The task: find the thickness of a film with (11-20) faces at which AlGa3SbAs3 (P3m1) has an ionisation energy of 5.418 eV, give or take 0.030 eV. Each trial is a PBE calculation run in GPAW 26.7.0. Only the settings 4.1, 6.2, 8.3 and 10.3 Å are open to us, so we work with these.

We start at 6.2 Å. The result is 5.130 eV. Too low so far. To see which way the value moves, we make a second run at 8.3 Å, which gives 5.068 eV. The last step went the wrong way, so we try 4.1 Å, on the other side. This gives 5.428 eV. That is within the tolerance of the target, so no further runs are needed.